# Setting the density of Fe6Co5Ni (Cmmm) by adjusting the biaxial strain in the (100) plane

Target: a density of 8.289 g/cm³ for Fe6Co5Ni (Cmmm), within 0.005 g/cm³. The biaxial strain in the (100) plane is varied in EAM runs with LAMMPS 22 Jul 2025. The only available settings are -1, 0, +1 and +2 %.

The first run, at 0 %, gives 8.358 g/cm³. The value so far is too high. Since stretching a crystal usually lowers its density, the next run uses +2 %, which gives 8.292 g/cm³. This is within tolerance of the target, so the search ends.